# Finding a crystal with a set substitution energy among selenium-doped crystals that contain sulfur

Among 8 selenium-doped crystals that contain sulfur, the aim was a substitution energy of -0.20 eV to within 0.02 eV. Each candidate was calculated in turn with LDA in CP2K.

Earlier calculations had given the distance to the site's neighbours for every candidate, as listed below.

| candidate | crystal structure | defect | mean distance to neighbours (Å) |
|---|---|---|---|
| InSbTe2S | R3m | Se-doped, cell of 35 atoms | 2.76 |
| ZnHgS2 | Cm | Se-doped, cell of 36 atoms | 2.49 |
| MgSnTeS | R3m | Se-doped, cell of 52 atoms | 2.74 |
| HgS | zinc blende | Se-doped, cell of 32 atoms | 2.62 |
| Cu3TeS3Cl | R3m | Se-doped, cell of 32 atoms | 2.36 |
| CdZnS2 | P3m1 | Se-doped, cell of 36 atoms | 2.48 |
| TeS3 | Im-3m | Se-doped, cell of 32 atoms | 2.60 |
| Ge4SnTe4S | R3m | Se-doped, cell of 30 atoms | 2.87 |

The choice was guided by earlier results for selenium-doped crystals that contain sulfur: a larger distance to the site's neighbours mostly went with a lower substitution energy.

For the first candidate, Se-doped ZnHgS2, the substitution energy came out as 0.30 eV. The value exceeded the target, so we moved to a larger distance to the site's neighbours and took Se-doped TeS3 (2.60 Å), which gave -0.21 eV. It met the target of -0.20 eV, so no further crystals were examined.